The band gap of 11 crystals of four elements is calculated one by one with LAK (VASP) until one reaches 1.0 eV within 0.1 eV. Crystal structures were relaxed with PBEsol before these calculations. Mean atomic mass of each candidate, already known:

```
candidate    structure  mean atomic mass (u)
TiSnPb2S6         Amm2                 77.33
Cs4NiPdAs4        C2/m                 99.64
Ga2InBiAs2        P3m1                102.18
Al4SbAs2P           Pm                 51.31
MnFeNi3Pt3        Pmm2                109.01
Li4TaIr3O8        R-3m                 57.09
YScGaN3           P3m1                 40.93
Cs2AuAsI6        Fm-3m                129.91
Cu2AgAuSn2        I4mm                111.56
In2GeSnO7           Cm                 48.45
CsRb5Au2Ge8       Pmm2                 95.95
```

Guide for the search: in earlier results for crystals of four elements, band gap mostly falls as mean atomic mass rises, a higher mean atomic mass going with a smaller band gap.

First candidate: In2GeSnO7. Band gap: 2.5 eV.

Too high, so the search moves to a higher mean atomic mass. Ga2InBiAs2, with 102.18 u, gives 0.0 eV.

Linear estimate puts the mean atomic mass at about 80.69 u, so TiSnPb2S6 (77.33 u) is next. It gives 1.5 eV.

Linear estimate: mean atomic mass about 85.61 u. Closest remaining candidate CsRb5Au2Ge8 (95.95 u): 1.1 eV.

That meets the target of 1.0 eV, so this crystal is the one looked for. Stopped after four runs.